**Searching among crystals that contain antimony for a prescribed minimum optical phonon frequency**

The question here is which of 10 crystals that contain antimony has a minimum optical phonon frequency of 110.8 cm⁻¹, within 3.0 cm⁻¹. The minimum optical phonon frequency is calculated with r2SCAN in the unnamed code, for one candidate at a time.

For each of the candidates, the bulk modulus has been determined in previous calculations. The values are as follows.

```
candidate   structure  bulk modulus (GPa)
GaIn2SbAs2       P3m1                54.7
In6Sb3AsP2       Pmm2                52.2
Y4Bi3Sb         Pm-3m                59.6
AlIn3Sb3P         R3m                51.6
In4SbAs2P        P3m1                54.8
Ba2GaSbO6      P4/mmm               146.9
BaSrSbCl       P4/mmm                30.9
InSb         wurtzite                42.1
Nb3Sb           Pm-3n               180.4
SrBiSbO6         P312                91.4
```

Earlier results for crystals that contain antimony show that those with a higher bulk modulus mostly have a higher minimum optical phonon frequency as well, and this guides the choice among the candidates.

1. The first candidate is GaIn2SbAs2, whose minimum optical phonon frequency comes out as 35.9 cm⁻¹.
2. As the last result is too low, we move to Nb3Sb, whose bulk modulus is higher at 180.4 GPa, and obtain 111.5 cm⁻¹.

The value lies within the tolerance, so this is the crystal the search was meant to find.